## Choice of share of Pt replaced by Pd for a target longitudinal speed of sound in PtS (P4_2/mmc)

The share of Pt replaced by Pd at which the longitudinal speed of sound of PtS (P4_2/mmc) equals 4.36 km/s, to within 0.02 km/s, is found by calculations in VASP with r2SCAN. The calculations are restricted to the settings 0, 25, 75 and 100 %.

A first calculation at 25 % returns 4.42 km/s. Too high, direction unknown. Second run at 100 %: 4.79 km/s. The value moved away from the target. Turning to the other side, to 0 %, gives 4.36 km/s. The deviation from the target 4.36 km/s is within the tolerance. The search ends here.